Goal: among 8 crystals of three elements, one with a transverse speed of sound of 2.6 km/s, within 0.1 km/s. The transverse speed of sound is calculated per candidate with PET-MAD-S 1.6 in UPET 0.3.1.

The mean atomic mass of every candidate is already known and is listed below.

```
candidate  structure  mean atomic mass (u)
RuWO4        P-42_1m                    58
NbWC          P4/nmm                    96
Pt3IrSi4          Pm                   111
Ta3NbN5           Cm                    78
Ta2Si3Ge        P4mm                    86
Mg2CdAg3       P-3m1                    81
Ta2Nb3C5        R-3m                    70
Sc3AlN4       I4/mmm                    27
```

Within crystals of three elements, earlier results show that the transverse speed of sound is mostly lower when the mean atomic mass is higher. Candidates are chosen with this in mind.

The search begins with NbWC, which gives 3.3 km/s. Since the value is above the target, the next choice is Pt3IrSi4, whose mean atomic mass is higher at 111 u. The result is 2.5 km/s. This crystal meets the target of 2.6 km/s, and the search stops here.